Among 10 crystals that contain zinc, I look for a mean nearest-neighbour distance of 2.651 Å within 0.030 Å. Each candidate is calculated in turn with PBEsol in VASP 6.6.1. The mean atomic mass is already known for every candidate and is listed below.

```
candidate           mean atomic mass (u)
MgZn2SeS2 (Imm2)                    49.7
Zn2GaCuSe4 (R3m)                    72.5
La2TiZnO6 (P4/mmm)                  48.7
Mn2ZnCu (P4/mmm)                    59.7
Zn3WN4 (P2_1)                       54.5
Mg2ZnCdTe4 (P-42m)                  92.1
Li4Zn4AsP3 (P-43m)                  38.1
ZnPb5SeS5 (P2)                     111.7
Mg5ZnCdSe7 (Imm2)                   60.9
Mg5ZnSeS5 (P2)                      35.5
```

In earlier results for crystals that contain zinc, candidates with a higher mean atomic mass mostly showed a larger mean nearest-neighbour distance. I choose the next candidate accordingly. I begin with Zn3WN4 and find a mean nearest-neighbour distance of 1.883 Å. The result falls short of the target. I therefore choose ZnPb5SeS5, whose mean atomic mass is higher at 111.7 u, and obtain 2.660 Å. I therefore take this crystal as the one I was looking for, since its result meets the target within the tolerance. In total I made two runs.